### Locating the biaxial strain in the (0001) plane that yields a desired mean nearest-neighbour distance for SiC (P-6m2)

For SiC (P-6m2), we vary the biaxial strain in the (0001) plane until the mean nearest-neighbour distance matches 1.761 Å to within 0.001 Å, calculated with rev-vdW-DF2 in VASP. No setting other than -1.5, -1, -0.5 and 0 % can be sampled.

At −0.5 %, the initial calculation yields 1.779 Å. −1 % is chosen next because the value is too high and stretching a crystal usually moves its atoms apart. This run gives 1.770 Å.

A linear estimate from the last two points places the target near −1.50 %. We run the closest setting, −1.5 %, and obtain 1.761 Å. This lies within the tolerance, and the search ends after three runs.